**Pressure as a control on the mean nearest-neighbour distance of SiSn4C3 (Pmm2)**

Using rVV10 in the unnamed plane-wave code, we look for the pressure that brings the mean nearest-neighbour distance of SiSn4C3 (Pmm2) to 2.2327 Å, allowing a tolerance of 0.0006 Å. It should be kept in mind that the calculations were restricted to 0, 0.5, 1, 1.5 and 2 GPa.

The first run, at 0 GPa, gives 2.2386 Å. The current value is too high, and the physics offers a clear guide here: pressure usually brings the atoms closer together. Following this, the search turns to 1 GPa, where the value is 2.2327 Å. This meets the target of 2.2327 Å within the tolerance, which concludes the search after two runs.